Determination of the strain along [100] under uniaxial stress at which SiGeO4 (P2_1) attains a given density

For SiGeO4 (P2_1), the density depends on the strain along [100] under uniaxial stress. The aim is to find the setting that gives 3.00 g/cm³ within a tolerance of 0.01 g/cm³, and PBEsol calculations in VASP are used for this. Calculations can be carried out at the following settings only: -3, -1.5, 0, +1.5 and +3 %.

The first run, at 0 %, gives 3.09 g/cm³.

The next setting is fixed by the observation that stretching a crystal usually lowers its density. As the present value is too high, the run is made at +1.5 %. It gives 3.04 g/cm³.

If the last two points are joined by a straight line, the target is met at roughly +2.7 %. At +3 %, the nearest setting that can be used, the result is 3.00 g/cm³.

The required value, 3.00 g/cm³, is reproduced within the tolerance, and the search is concluded.